## Determination of the strain along [1-100] under uniaxial stress at which TaPF (P3m1) attains a target volume per atom

To locate the strain along [1-100] under uniaxial stress giving a volume per atom of 16.43 Å³ (within 0.01 Å³) for TaPF (P3m1), a series of PBE+D3(BJ) calculations was run in VASP. The grid of settings comprised -1, 0, +1 and +2 % only.

The search began at 0 %, where the value was 16.49 Å³. The result was too high. It is known that stretching a crystal usually gives it more volume. The search therefore moved to -1 %, and this run gave 16.42 Å³. This agreed with the target of 16.43 Å³ within the tolerance, and no more runs were needed after two runs. An interpolation of the results indicated that exactly 16.43 Å³ would be obtained at roughly -0.86 %.